## Finding a target electron affinity among films that contain tellurium

The runs below search 12 films that contain tellurium for one whose electron affinity is 3.73 eV, allowing 0.04 eV either way. Each run covers one candidate and uses r2SCAN in the unnamed code.

Listed below is the band gap for each candidate, known from calculations carried out earlier.

| candidate | crystal structure | film | band gap (eV) |
|---|---|---|---|
| Ag2GeTeS2(100) | Imm2 | 8.3 Å | 1.3 |
| ZnCd4Te4Se(100) | I-4m2 | 6.7 Å | 1.7 |
| HgTe(110) | zinc blende | 14.0 Å | 0.6 |
| MgCdTe2(11-20) | P3m1 | 11.4 Å | 2.4 |
| Cd6TeS5(100) | C2 | 18.9 Å | 1.6 |
| MgZnHgTe3(11-20) | P3m1 | 4.5 Å | 2.4 |
| ZnTe(11-20) | P6_422 | 5.0 Å | 1.4 |
| Zn4HgTe2Se3(11-20) | R3m | 6.2 Å | 1.9 |
| In2CuAgTe2Se2(100) | C2 | 12.2 Å | 0.9 |
| BaMo3Te3(0001) | P6_3/m | 4.6 Å | 1.1 |
| Pb2TeSe(001) | C2/m | 21.8 Å | 0.8 |
| Zn2CdTe3(100) | I-4m2 | 11.0 Å | 1.9 |

Within films that contain tellurium, previous results show an opposite trend between the two properties: as the band gap increases, the electron affinity mostly decreases. The next candidate is chosen with this in mind.

For the first candidate, In2CuAgTe2Se2(100), the calculation gives 4.27 eV. The last result is too high, so a crystal with a larger band gap is next: ZnCd4Te4Se(100), whose band gap is 1.7 eV. It gives 3.81 eV. Too high, so the next choice is Zn4HgTe2Se3(11-20), whose band gap is larger (1.9 eV). The result is 3.73 eV. This is the crystal that was looked for, found after three runs.